The search is for a crystal among 16 point defects in crystals that contain tellurium whose change in volume per atom is 1.33 % within 0.30 %. Calculations with r2SCAN in GPAW 26.7.0 are done for one candidate at a time.

Earlier calculations provide distance to the site's neighbours for all candidates, as summarised below.

```
candidate   crystal structure                      defect  mean distance to neighbours (Å)
Zn3Hg3Te5S               P3m1                    16.7% Cu                             2.61
HgZnTe2                 P-4m2                      25% Bi                             2.77
GaIn2Te3                P-3m1                    12.5% Sn                             3.11
Te                     P3_121                    11.1% Be                             2.41
CdTe                 wurtzite  As-doped, cell of 36 atoms                             2.59
InTe                   I4/mcm                      25% Al                             2.65
Ti4TeS3                 P-6m2                       25% W                             2.45
PtBiTe                  P2_13                       25% W                             2.51
Ge4Te3Se                   Pm  Sb-doped, cell of 32 atoms                             2.75
Na2Ag2TeSe               P4mm  Br-doped, cell of 24 atoms                             3.34
In4PbTe3               I4/mcm                    16.7% Br                             3.51
MgHg2Te2Se               P3m1                      25% Ag                             2.69
In2HgTe4                  I-4                      25% Zr                             2.77
Zn6Te5Se                 P31m                    16.7% In                             2.91
Li2Cu2TeSe               P4mm  Bi-doped, cell of 24 atoms                             2.80
AgAuTe4                  P2/c                    12.5% Se                             2.85
```

The choice was guided by a trend seen in earlier results for point defects in crystals that contain tellurium: a larger distance to the site's neighbours mostly comes with a larger change in volume per atom.

The first candidate is PtBiTe with 25% W, for which a change in volume per atom of -1.24 % is obtained.

As the result is below the target, Sb-doped Ge4Te3Se was chosen next for its larger distance to the site's neighbours (2.75 Å). This gives 0.35 %.

A linear estimate from the last two results places the target near a distance to the site's neighbours of 2.90 Å. The closest remaining candidate is Zn6Te5Se with 16.7% In, at 2.91 Å, which gives 6.21 %.

Too high a value is obtained, so the search moves to a smaller distance to the site's neighbours. HgZnTe2 with 25% Bi, at 2.77 Å, gives 1.24 %.

The search therefore stops here, since this is the crystal that was sought.